We want a crystal with a net spin moment per atom of 1.046 μB, give or take 0.060 μB, from a set of 8 films that contain chromium. Each candidate gets its own LDA calculation in CP2K 2026.2. The structures come from an earlier relaxation with PBEsol. Earlier calculations give the density of states near the Fermi level for each candidate:

```
candidate       crystal structure                     film  DOS within 0.2 eV of the Fermi level (states/eV per atom)
Cr6Co(111)                      –  11 Å, Co at the surface                                                       1.21
Cr3B2(101)                 P4/mbm                    5.1 Å                                                       0.90
CrMoSi2(001)                 P2_1                    4.7 Å                                                       0.88
CrSb(10-10)             NiAs type                    6.8 Å                                                       0.54
CrSn2(0001)                P6_422                    9.9 Å                                                       0.79
MnCrTe2(11-20)              P-3m1                    8.2 Å                                                       0.55
Cr2SbTe(11-20)              P-6m2                    8.0 Å                                                       0.57
ZnCrTe2(11-20)               R-3m                    5.9 Å                                                       0.50
```

Among films that contain chromium, a higher density of states near the Fermi level has mostly gone with a smaller net spin moment per atom in earlier results. That guides the choice here.

First up is Cr6Co(111), with a net spin moment per atom of 0.000 μB. The result is too low. We move to CrMoSi2(001), whose density of states near the Fermi level is lower at 0.88 states/eV per atom, and get 0.013 μB. The value falls short, so we pick MnCrTe2(11-20), with a lower density of states near the Fermi level of 0.55 states/eV per atom. Its result is 1.907 μB. The result is too high. We move to CrSn2(0001), whose density of states near the Fermi level is higher at 0.79 states/eV per atom, and get 1.054 μB. Found it after four runs. The search ends.